# Control of the density of InAs (zinc blende) through the share of In replaced by Ga

Calculations with UPET at the PET-MAD-S 1.6+D3(BJ) level were used to find the share of In replaced by Ga for which the density of InAs (zinc blende) lies within 0.01 g/cm³ of 5.52 g/cm³. I could run the calculations only at the following settings: 0, 25, 50, 75 and 100 %.

I began at 100 %, which gave 5.35 g/cm³. Since the first result, taken at the outermost setting, was too low, only one direction was left to explore. The next run used 75 % and returned 5.44 g/cm³.

According to a linear estimate, the target lies at about 53 %. The run at 50 %, as close to this as the settings allow, gave 5.52 g/cm³. Since this value lies within the tolerance, no further runs were needed, and the search took three runs in total.